To answer at which strain along [110] under uniaxial stress the transverse strain of AlInP2 (P-4m2) reaches −0.157 % within 0.040 %, runs with MS2 in VASP are carried out. Within this work, runs are possible at -1, -0.5, +0.5 and +1 % and at no other settings.

Starting at −1 %, the calculation gives 0.353 %. It is known that a crystal that is stretched in one direction usually shrinks across it. With the present value too high, the next run therefore uses +0.5 %, which yields −0.172 %. With this value inside the tolerance, the search is complete after two runs. Interpolating between the runs gives about +0.457 % as the setting for exactly −0.157 %.